Which of 11 cadmium-doped crystals has a change in volume per atom of 2.077 %, within 0.100 %? We calculate change in volume per atom for one candidate at a time, at the PBEsol level with the unnamed plane-wave code. Previously calculated values of the distance to the site's neighbours for all candidates are collected in the table that follows.

| candidate | crystal structure | defect | mean distance to neighbours (Å) |
|---|---|---|---|
| MgIn7 | Fm-3m | Cd-doped, cell of 32 atoms | 3.2838 |
| ScMnAsO | P4/nmm | Cd-doped, cell of 32 atoms | 2.4186 |
| Mg2InCuS4 | I-42m | Cd-doped, cell of 32 atoms | 2.5217 |
| Cu3N | ReO3 type | Cd-doped, cell of 32 atoms | 2.6318 |
| Ti2In5 | P4/mbm | Cd-doped, cell of 28 atoms | 3.0188 |
| SnO2 | Pbcn | Cd-doped, cell of 24 atoms | 2.1759 |
| Al6CoNiCu2 | P3m1 | Cd-doped, cell of 30 atoms | 2.6967 |
| Ti4O5 | I4/m | Cd-doped, cell of 36 atoms | 2.2018 |
| TaNbAl2O8 | Cm | Cd-doped, cell of 36 atoms | 2.1571 |
| LiHg3 | P6_3/mmc | Cd-doped, +1.2% biaxial strain in the (0001) plane, cell of 24 atoms | 3.1131 |
| KNaLi6Pb2O8 | P1 | Cd-doped, cell of 36 atoms | 2.1633 |

For cadmium-doped crystals, earlier results show that a larger distance to the site's neighbours mostly goes with a smaller change in volume per atom. This trend guides the choice of the next candidate.

The first candidate, Cd-doped Cu3N, gives a change in volume per atom of 0.244 %.

Since the value is too low, Cd-doped KNaLi6Pb2O8 is tried next, having a smaller distance to the site's neighbours of 2.1633 Å. It yields 3.786 %.

A straight line through the last two results puts the target at a distance to the site's neighbours of about 2.3893 Å. Closest among those left is Cd-doped ScMnAsO (2.4186 Å), which gives 2.104 %.

Matching the target of 2.077 %, this crystal is the one sought, found after three runs.